Of 8 crystals that contain tantalum, the one whose minimum direct gap equals 4.41 eV to within 0.10 eV is to be identified. Calculations are done singly, with DD-r2SCANH using VASP. The structures used here are those obtained from a relaxation with r2SCAN. The mean atomic mass of each candidate, known beforehand, is given in the table below.

| candidate | mean atomic mass (u) |
|---|---|
| TaTlPt (half-Heusler) | 193 |
| TaInPt (half-Heusler) | 164 |
| TaGaPt (half-Heusler) | 149 |
| TaAgO3 (cubic perovskite) | 67 |
| TaAlPt (half-Heusler) | 134 |
| RbTaO3 (cubic perovskite) | 63 |
| K2TaNbO6 (Cm) | 45 |
| Ta2O5 (Pmmn) | 63 |

In earlier work on crystals that contain tantalum, crystals with a higher mean atomic mass have mostly shown a smaller minimum direct gap. The next candidate is chosen with this in mind.

For TaGaPt, the first candidate, the calculation gave 1.49 eV.

The result falls short of the target. The next candidate is therefore RbTaO3, whose mean atomic mass is lower at 63 u. Its result was 4.44 eV.

This identifies the crystal in question, and no further candidates were examined.